### The biaxial strain in the (0001) plane at which Zn2PCl (P3m1) reaches a target volume per atom

We determine the biaxial strain in the (0001) plane for which the volume per atom of Zn2PCl (P3m1) equals 22.43 Å³ within 0.05 Å³, and we do so by running PBE+D3(BJ) calculations in VASP 6.6.1. For this question, the available settings are 0, +1, +2 and +3 %, and we cannot compute any values in between.

We begin with a run at 0 %, which gives 22.15 Å³.

So far the result is too low. We know that stretching a crystal usually gives it more volume. This points to +1 %, which yields 22.46 Å³.

The search stops here, with two runs in total, because this value matches 22.43 Å³ closely enough.